# Finding the share of Cl replaced by Br that gives LiCl (rock salt) a chosen transverse speed of sound

Calculations with r2SCAN in GPAW 26.7.0 seek the share of Cl replaced by Br at which the transverse speed of sound of LiCl (rock salt) equals 2.472 km/s, within 0.060 km/s. The possible settings are 0, 25, 50, 75 and 100 %. Values between them were not calculated.

The first run, at 100 %, gives 2.338 km/s. A result that is too low at an extreme setting leaves settings on one side only. The search therefore continued with 50 %. This run gave 2.731 km/s. A straight line through the last two runs reaches the target at about 83 %. The nearest available setting is 75 %. It gives 2.513 km/s. This is close enough to the target. The search took three runs in all.